# The transverse strain of Ti9Nb (P-6m2) as a function of the strain along [0001] under uniaxial stress

Using PET-MAD-S 1.6 in UPET, we seek the strain along [0001] under uniaxial stress for which the transverse strain of Ti9Nb (P-6m2) comes to 0.4 %, allowing a tolerance of 0.1 %. Only the settings -3, -1.5, +1.5 and +3 % were available for the calculations, and any answer must be drawn from them.

Starting at +1.5 %, the calculation returns -0.4 %.

The value so far was too low. Because a crystal that is stretched in one direction usually shrinks across it, the next run used -1.5 %, which gave 0.4 %.

That is close enough to the target of 0.4 %, and the search is complete after two runs.